We look for the strain along [001] under uniaxial stress that brings the band gap of La2Zr2O7 (Fd-3m) to 4.488 eV, to within 0.007 eV, with r2SCAN calculations run in VASP 6.6.1. You can run the calculation at 0, +1.5, +3 and +4.5 %, but at no other setting.

The run at 0 % comes first and returns 4.525 eV.

The first run used an end setting of the range and its result was too high, so only settings on one side remain. The next is +1.5 %, which gives 4.484 eV. The result is close enough to 4.488 eV, and the search ends here.